# Selection by band gap among crystals of four elements

The task is to find which of 11 crystals of four elements has a band gap of 2.33 eV, within 0.10 eV. The band gap is calculated for one candidate at a time with MS2 in GPAW 26.7.0. The crystal structures were relaxed beforehand with r2SCAN.

As a guide, the mean atomic mass of each candidate is tabulated below.

| candidate | structure | mean atomic mass (u) |
|---|---|---|
| AlGaAg2Se4 | I-4 | 78.54 |
| Ga2In2Sb3P | Amm2 | 95.67 |
| Si2GeSnO8 | C2 | 31.29 |
| Sr2CuWO6 | Fm-3m | 51.86 |
| Ba2VBiN4 | P4mm | 73.83 |
| Ba2NbSnO6 | Fm-3m | 58.23 |
| AlGaIn6Te8 | Amm2 | 112.90 |
| Na2PC2N | Pmm2 | 19.16 |
| BaTaPO2 | P4/mmm | 76.25 |
| GeSb2Te2Se2 | I-4m2 | 104.18 |
| AlGaIn2As4 | P-42m | 78.25 |

Previous results for crystals of four elements point to an opposing tendency, namely that a higher mean atomic mass mostly accompanies a smaller band gap. This informs the choice.

1. The first calculation, for Si2GeSnO8, yielded 3.90 eV.
2. As the value is too high, the search moved to a higher mean atomic mass, choosing Ba2NbSnO6 (58.23 u). The calculation gave 0.00 eV.
3. The straight line through the two latest results met the target at a mean atomic mass of about 42.14 u, and Sr2CuWO6, at 51.86 u, was the nearest candidate left. It gave 0.00 eV.

After three runs, no crystal meeting the condition has been found. The results and the search rule together place the mean atomic mass of the wanted crystal between 31.29 u and 51.86 u, a range that no remaining candidate occupies. Nearest to the target of 2.33 eV was Si2GeSnO8, with 3.90 eV.